### Searching crystals that contain oxygen for a wanted density

We looked for a crystal with a density of 5.658 g/cm³, give or take 0.200 g/cm³, among 12 crystals that contain oxygen. Candidates were calculated one by one with SevenNet-l3i5+D3(BJ) in SevenNet.

The mean atomic mass is already known for every candidate and is listed below.

| candidate | structure | mean atomic mass (u) |
|---|---|---|
| LaAgSO | P3m1 | 73.71 |
| AlBiO4 | P3_221 | 49.99 |
| Ba2LuSbO6 | Fm-3m | 66.74 |
| ZrSi3O8 | P3m1 | 25.29 |
| BaSrLaRuO6 | R3 | 56.09 |
| Mg2TiGeO6 | R3 | 26.51 |
| RbLuO2 | R-3m | 73.11 |
| HfSi3O8 | P3m1 | 32.56 |
| MgSiO3 | Ibam | 20.08 |
| Li2TaNbO6 | P4mm | 38.37 |
| Tl2O | R-3m | 141.59 |
| TiSi3O8 | P3m1 | 21.68 |

For crystals that contain oxygen, earlier results point to a rule: a higher mean atomic mass usually means a higher density. That guides the choice of candidates.

Starting with ZrSi3O8, we get 2.084 g/cm³. The result is below the target, so the next candidate should have a higher mean atomic mass. RbLuO2, with 73.11 u, comes out at 7.557 g/cm³. A linear estimate from the last two results points to a mean atomic mass of about 56.52 u. The closest remaining candidate is BaSrLaRuO6, at 56.09 u, and it gives 6.056 g/cm³. From the last two results, a straight line suggests a mean atomic mass of roughly 51.58 u. We try AlBiO4 (49.99 u), the nearest remaining, and get 5.674 g/cm³. With 5.674 g/cm³, AlBiO4 reaches the target. It took four runs.